For ZnS (zinc blende), the shear strain between [110] and [001] is varied until the band gap equals 1.901 eV within 0.020 eV. All runs use PBEsol in FLEUR. Prior to these calculations, all structures had been relaxed with r2SCAN. The available settings are limited to 0, +2.25, +4.5 and +6.75 %.

The search begins at 0 %, which gives 2.012 eV. The result from the first run, made at one end of the settings, is too high. The search is thus confined to one side, and +4.5 % follows. The value obtained is 1.869 eV. A run at +2.25 % follows, between 0 % and +4.5 %, whose results enclose the target. It gives 1.946 eV. No available setting satisfies the tolerance. +2.25 % and +4.5 % are neighbours whose results enclose 1.901 eV, but neither is close enough. +4.5 % is the closest, with 1.869 eV. Linear interpolation between them gives about +3.6 %.